### Finding the wanted maximum zone-centre phonon frequency without LO shift among crystals of space group P-3m1

Which of 17 crystals of space group P-3m1 has a maximum zone-centre phonon frequency without LO shift of 111.82 cm⁻¹, within 10.00 cm⁻¹? We calculate the maximum zone-centre phonon frequency without LO shift for one candidate at a time with optB88-vdW in CP2K 2026.2. For guidance we use the mean atomic mass, which is known for all candidates:

| candidate | mean atomic mass (u) |
|---|---|
| PtSnS4 | 74 |
| MoSeS | 69 |
| Ge2Sb2Te5 | 114 |
| CaLa2Hf | 124 |
| ZrSeS | 67 |
| Y2Ge2Te5 | 107 |
| GaInS2 | 62 |
| Zr3HfSe8 | 90 |
| Hf2CN4 | 61 |
| SnSeS | 77 |
| CaLa2Ti | 91 |
| CaLa2Sc | 91 |
| ZrHfSe4 | 98 |
| HfSnSe4 | 102 |
| TiTaN2 | 64 |
| GeSn2Te2Se | 107 |
| TiSnS4 | 49 |

For crystals of space group P-3m1, earlier results link a higher mean atomic mass to a lower maximum zone-centre phonon frequency without LO shift in most cases. The choice of candidates follows this rule.

The search begins with CaLa2Sc, which gives 144.86 cm⁻¹. We need a lower value and therefore a higher mean atomic mass. The next candidate, ZrHfSe4 (98 u), yields 254.41 cm⁻¹. The rule of thumb fails for ZrHfSe4, whose result moved away from the target. Since the mean atomic mass is not the only factor, we keep searching. Since the value is above the target, the next choice is Y2Ge2Te5, whose mean atomic mass is higher at 107 u. The result is 187.15 cm⁻¹. A straight line through the last two results puts the target at a mean atomic mass of about 117 u. Of those left, Ge2Sb2Te5 comes nearest (114 u), and it gives 159.95 cm⁻¹. The value is too high. CaLa2Hf, with a higher mean atomic mass of 124 u, comes next and gives 116.99 cm⁻¹. With this result the target of 111.82 cm⁻¹ is met, and the search among the crystals is complete.